Sought here is the pressure at which ZrMoN2 (P-6m2) attains a density of 8.27 g/cm³, within 0.01 g/cm³, as calculated with PET-OMat-S in UPET. Only the following settings are available for the runs: 0, 2.5, 5, 7.5 and 10 GPa.

At 2.5 GPa, the first run gives 8.24 g/cm³. So far the value is too low. Since pressure raises the density, the next setting lies on the side that corrects this, and 7.5 GPa gives 8.38 g/cm³. With the target bracketed by 2.5 GPa and 7.5 GPa, the run at 5 GPa follows, giving 8.31 g/cm³. The search ends without a match. Between 2.5 GPa and 5 GPa, which are neighbours among the available settings, the target of 8.27 g/cm³ is bracketed, yet both results miss the tolerance. The nearer one belongs to 2.5 GPa (8.24 g/cm³), and linear interpolation puts the target at about 3.6 GPa.